Search for a target Young's modulus among crystals of three elements

Calculations with SevenNet-l3i5 in SevenNet, made for one candidate at a time, are used to identify which of 12 crystals of three elements has a Young's modulus of 95.4 GPa, within 9.0 GPa. Each candidate's mean nearest-neighbour distance, from earlier calculations, appears in the table below.

| candidate | structure | mean nearest-neighbour distance (Å) |
|---|---|---|
| SrZnPt | Ima2 | 2.77 |
| Ru2AsP | Pmc2_1 | 2.31 |
| Al4As3P | Amm2 | 2.43 |
| Al4InSb5 | Cm | 2.71 |
| PdPtGe2 | Pmc2_1 | 2.51 |
| Zr3Hf2O10 | R-3m | 2.20 |
| SiGe5N8 | R-3m | 1.93 |
| ScAlO3 | R3c | 1.93 |
| Pb2SeS | C2/m | 3.04 |
| TiCoSi4 | Amm2 | 2.41 |
| MnNi6Pt | P4/mmm | 2.49 |
| Si2GeSn3 | P3m1 | 2.56 |

Earlier results for crystals of three elements show that those with a larger mean nearest-neighbour distance mostly have a lower Young's modulus, and this guides the choice.

The search starts with ScAlO3, whose Young's modulus is found to be 245.4 GPa. This is too high, so a crystal with a larger mean nearest-neighbour distance comes next: TiCoSi4, whose mean nearest-neighbour distance is 2.41 Å. It gives 89.1 GPa. That crystal meets the target of 95.4 GPa, and the search stops here.